The in-plane stress of KTcO4 (I4_1/a) should reach −0.708 GPa, within 0.060 GPa. The biaxial strain in the (001) plane needed for this is found from PBEsol calculations in VASP. Calculations are available only at the following settings: -1.6, -0.8, +0.8 and +1.6 %.

The first run, at −0.8 %, gives −0.322 GPa. It is known that more stretching needs more tensile stress. As the value is too high, the search moves to −1.6 % and obtains −0.686 GPa. The target of −0.708 GPa is thus met within the tolerance, and the search stops here.